Which biaxial strain in the (100) plane gives Ta2VC3 (Immm) the wanted mean nearest-neighbour distance

Here is how I found the biaxial strain in the (100) plane at which Ta2VC3 (Immm) has a mean nearest-neighbour distance of 2.141 Å, to within 0.004 Å. All runs were done with PBEsol in GPAW 26.7.0. Runs are possible only at -2.4, -1.2, 0, +1.2 and +2.4 %, so that is the set of settings to choose from.

To begin with I tried 0 %, which gave 2.158 Å.

The value so far was too high, and since stretching a crystal usually moves its atoms apart, the next setting had to lie on the side that corrects this. I chose -1.2 %, which gave 2.150 Å.

The last two runs, joined by a straight line, point to about -2.5 %. I ran the nearest setting available, -2.4 %, which came out at 2.131 Å.

The search ended without a match. The target of 2.141 Å lies between the results for the neighbouring settings -2.4 % and -1.2 %, but neither comes within the tolerance. -1.2 % is the closer one, giving 2.150 Å. Interpolating linearly between the two, the target would be reached at about -1.8 %.